## Matching a required maximum atomic spin moment within a set of films that contain iron

Here the search runs over 8 films that contain iron. The aim is a maximum atomic spin moment of 3.1 μB, within 0.1 μB, and each candidate is calculated separately with HSE06 in the unnamed code. The geometry of each crystal comes from an earlier relaxation with r2SCAN, which is a different method from the one used here.

Previous calculations provide the density of states near the Fermi level for all candidates. They are shown in the table that follows.

| candidate | crystal structure | film | DOS within 0.2 eV of the Fermi level (states/eV per atom) |
|---|---|---|---|
| Fe3Pt(311) | Cu3Au type | 5.5 Å | 0.27 |
| Fe2Co3Ge(10-10) | P-3m1 | 10.3 Å | 0.16 |
| FeSn(10-11) | P6/mmm | 11.5 Å | 0.35 |
| Al3Fe4(001) | I4/mmm | 9.8 Å | 0.28 |
| GaFe3(311) | Cu3Au type | 5.4 Å | 0.30 |
| Al5Fe3(110) | P4/mmm | 4.1 Å | 0.26 |
| FeCo4Ni4(001) | I4/mmm | 6.9 Å | 0.19 |
| Sr2FeCuSO3(100) | P4/nmm | 3.8 Å | 0.17 |

For films that contain iron, previous results indicate that the density of states near the Fermi level and the maximum atomic spin moment tend to move in opposite directions, those with a higher density of states near the Fermi level mostly having a smaller maximum atomic spin moment. We use this to pick candidates.

The search starts with Sr2FeCuSO3(100). Its maximum atomic spin moment is 3.9 μB. The result lies above the target. We therefore turn to a crystal with a higher density of states near the Fermi level, namely GaFe3(311) (0.30 states/eV per atom), and obtain 3.3 μB. The two latest results, taken on a straight line, point to a density of states near the Fermi level of roughly 0.34 states/eV per atom. We choose FeSn(10-11), whose density of states near the Fermi level of 0.35 states/eV per atom is the nearest remaining, and obtain 3.1 μB. With this, the crystal that matches the target of 3.1 μB has been found.